The task was to find the share of N replaced by C at which the density of states near the Fermi level of TaVN2 (Pmm2) reached 0.131 states/eV per atom, within 0.040 states/eV per atom. This was answered with calculations using PBEsol in the unnamed plane-wave code. Calculations were possible only at 0, 50, 75 and 100 %, so the search was restricted to these settings.

The search began with a run at 75 % and a result of 0.764 states/eV per atom.

This came out too high, but one run alone did not show the direction, so a second run followed at 100 %, giving 0.854 states/eV per atom.

The last step went the wrong way, so the next run was made on the other side, at 50 %. It gave 0.596 states/eV per atom.

The last step went the right way but not far enough, so the next run was made further on, at 0 %. It gave 0.141 states/eV per atom.

This was close enough to the target, and we stopped the search at that point.

The table below lists all runs described above, in the order in which they were made.

| share replaced (%) | DOS within 0.4 eV of the Fermi level (states/eV per atom) |
|---|---|
| 75 | 0.764 |
| 100 | 0.854 |
| 50 | 0.596 |
| 0 | 0.141 |